## Finding the biaxial strain in the (0001) plane that gives GaP (wurtzite) a desired minimum direct gap

The aim here is to find the biaxial strain in the (0001) plane at which GaP (wurtzite) has a minimum direct gap of 1.62 eV to within 0.01 eV. We address this with RPBE in PySCF. Structural relaxation was carried out separately, with PBE, ahead of these calculations. Runs are available at -1.5, -1, -0.5 and 0 % and at no other settings.

Beginning at 0 %, we find 1.37 eV.

Because the first run was already at a limit of the range and came out too low, the remaining choices all fall on one side. -1 % was next in line and produced 1.53 eV.

From a straight line through the last pair of results, the target should be reached near -1.56 %. The nearest setting available to us is -1.5 %, and it yields 1.62 eV.

This meets the target of 1.62 eV within the tolerance, which concludes the search.